Calculations with PBEsol in VASP 6.6.1 are used to find the biaxial strain in the (010) plane that gives NbGaO4 (C2/m) a volume per atom of 12.669 Å³, with a tolerance of 0.020 Å³. Runs are available at -0.75, 0, +0.75 and +1.5 % and at no intermediate or further settings.

A first run at −0.75 % results in 12.339 Å³.

Because stretching a crystal usually gives it more volume, a value that is too low indicates which side to search. The next setting was +0.75 %, and the result was 12.562 Å³.

The straight line through the two most recent results crosses the target at about +1.47 %. At +1.5 %, the nearest setting available, the result is 12.671 Å³.

Since this is close enough to 12.669 Å³, the search is complete.